Calculations with PBEsol, carried out in GPAW, were used to determine the biaxial strain in the (0001) plane at which the volume per atom of WN (WC type) equals 10.37 Å³ within 0.04 Å³. The search is restricted to the computed settings, namely -3, -1.5, 0, +1.5 and +3 %.

The search begins at 0 %, where the result is 10.06 Å³. As stretching a crystal usually gives it more volume, and the value obtained so far was too low, the search continued with +1.5 %. The result was 10.25 Å³. A linear estimate from the last two results places the target near +2.4 %. The closest setting, +3 %, gives 10.45 Å³. Between the adjacent settings +1.5 % and +3 % the result passes 10.37 Å³, but neither setting gives a value within the tolerance. The best available is +3 %, which gives 10.45 Å³. Interpolating linearly between the two suggests that the target would be reached near +2.4 %.